The question was at which biaxial strain in its plane the film height of W2Se3S (single layer) came to 3.403 Å, within 0.004 Å. This was answered by GFN1-xTB calculations in tblite. The runs were limited to -2, -1, 0, +1 and +2 %. No other settings were possible.

First run at 0 %: 3.382 Å. Since the value was too low and one run gave no direction, the next run was placed at -1 %. Result: 3.402 Å. That met the target within the tolerance. The search was closed after two runs.